## A target ionisation energy among films that contain selenium

Among 11 films that contain selenium, we look for one with an ionisation energy of 5.82 eV, within 0.05 eV. Each candidate is calculated in turn, using PBEsol in VASP 6.6.1.

For reference, the table below lists the band gap of every candidate, taken from earlier calculations.

| candidate | crystal structure | film | band gap (eV) |
|---|---|---|---|
| Pb5Te3Se2(010) | C2/m | 12.6 Å | 0.86 |
| ZnHgSeS(11-20) | P3m1 | 4.1 Å | 2.09 |
| ZnCdSeS(11-20) | R3m | 6.1 Å | 1.82 |
| RbGdSe2(11-20) | R-3m | 6.3 Å | 0.85 |
| Zr5Si5Se4O16(001) | – | 13 Å, Se at the surface | 0.42 |
| Bi2Se3(100) | Pnma | 17.5 Å | 0.95 |
| Cd2TeSe(11-20) | R3m | 11.1 Å | 1.15 |
| Ga4TeSe5(010) | – | 12 Å, Te at the surface | 1.09 |
| Zn2CdTe2Se(11-20) | P3m1 | 4.3 Å | 2.27 |
| Bi3SbTe5Se(010) | Cm | 6.5 Å | 0.71 |
| Hg2TeSe(11-20) | R3m | 6.7 Å | 0.66 |

Earlier results for films that contain selenium show that those with a larger band gap mostly have a higher ionisation energy. This guides the choice of the next candidate.

1. The search begins with Ga4TeSe5(010), which gives 5.16 eV.
2. Too low. The next candidate, ZnHgSeS(11-20), has a larger band gap (2.09 eV) and gives 5.94 eV.
3. The linear estimate from the last two results places the target near a band gap of 1.94 eV. The closest remaining candidate is ZnCdSeS(11-20), at 1.82 eV, which yields 5.79 eV.

The search is therefore over: this crystal meets the requirement.